Search among crystals that contain sodium for a crystal with a prescribed net spin moment per atom

We sought which of 10 crystals that contain sodium has a net spin moment per atom of 0.50 μB, within 0.01 μB, calculating the net spin moment per atom one candidate at a time with PBE in SIESTA.

The following table collects the mean nearest-neighbour distances of the candidates, which are known from earlier calculations.

```
candidate          mean nearest-neighbour distance (Å)
NaVS2 (R-3m)                                    2.5653
Na4IrRuO6 (C2)                                  2.1314
NaNbCrS4 (P2/m)                                 2.4872
NaLiNi2O4 (C2/m)                                1.9963
NaCrF3 (Cmcm)                                   2.1487
Na4RhO4 (I4/m)                                  2.1009
CsNaMnH6 (F-43m)                                1.9558
NaLaRu2O6 (I-42m)                               2.0879
Na4IrO4 (I4/m)                                  2.1033
Na4RuO4 (I4/m)                                  2.0921
```

The choice among the candidates is guided by earlier results for crystals that contain sodium, in which a larger mean nearest-neighbour distance mostly came with a larger net spin moment per atom.

The search starts with Na4IrO4, which yields a net spin moment per atom of 0.32 μB. Since the result falls short of the target, we moved to a larger mean nearest-neighbour distance and calculated NaNbCrS4 (2.4872 Å), obtaining 0.35 μB. With the result below the target, we turned to NaVS2, whose mean nearest-neighbour distance of 2.5653 Å is larger, and found 0.50 μB. This crystal is therefore the one that was looked for, and the search ends after three runs.